Screening sheets that contain arsenic for a chosen band gap

Calculations with r2SCAN+D3(BJ) in VASP, one candidate at a time, are to find which of 13 sheets that contain arsenic has a band gap of 4.3 eV within 0.2 eV.

The table below lists the mean nearest-neighbour distance of every candidate, taken from earlier calculations.

```
candidate          form  mean nearest-neighbour distance (Å)
GeAs           2 layers                                 2.44
In2BiAs        2 layers                                 2.85
B2AsN          2 layers                                 1.59
AsPO4          2 layers                                 1.58
BAs        single layer                                 1.94
TiZnAs2S8  single layer                                 2.20
SbAsI6         2 layers                                 2.86
AsPTe3         3 layers                                 2.65
SbAsO4     single layer                                 1.75
As2Se3         2 layers                                 2.48
As2Te3     single layer                                 2.70
WAsBr          2 layers                                 2.57
GeAsSe     single layer                                 2.39
```

In sheets that contain arsenic, as earlier results show, the band gap mostly falls as the mean nearest-neighbour distance rises, being smaller where the mean nearest-neighbour distance is larger, and the choice follows this.

For In2BiAs, the first candidate, the band gap comes out as 0.0 eV.

This result is too low, so a crystal with a smaller mean nearest-neighbour distance is taken next: AsPO4, with a mean nearest-neighbour distance of 1.58 Å. It gives 4.7 eV.

The last two results, joined by a straight line, point to a mean nearest-neighbour distance of about 1.69 Å. Of the remaining crystals, SbAsO4, with 1.75 Å, is closest and gives 4.3 eV.

The crystal sought is thus found, its value meeting the target of 4.3 eV within the tolerance.